Among 9 crystals of space group R3m, we look for a density of 4.34 g/cm³ within 0.10 g/cm³. Candidates are run one after another with PBEsol in GPAW. Known values of mean atomic mass for all candidates:

```
candidate  mean atomic mass (u)
Al2BiP                    73.48
In2BiP                   117.40
Ca4SiGe7                  58.07
Al2SbP                    51.67
Al2AsP                    39.96
CaSiGe                    46.93
GePb3Te4                 150.58
AlInAsP                   61.92
Ti7VC4                    36.17
```

Among crystals of space group R3m, a higher mean atomic mass has mostly gone with a higher density in earlier results, and the search uses this as a guide.

The first candidate is CaSiGe, with a density of 3.42 g/cm³.

With the result too low, we turn to Al2BiP, which has a higher mean atomic mass (73.48 u). Result: 4.75 g/cm³.

A linear estimate based on the last two results gives a mean atomic mass of about 65.30 u. Of the remaining crystals, AlInAsP is closest at 61.92 u, and its result is 4.28 g/cm³.

This crystal is the one sought, so the search ends after three runs.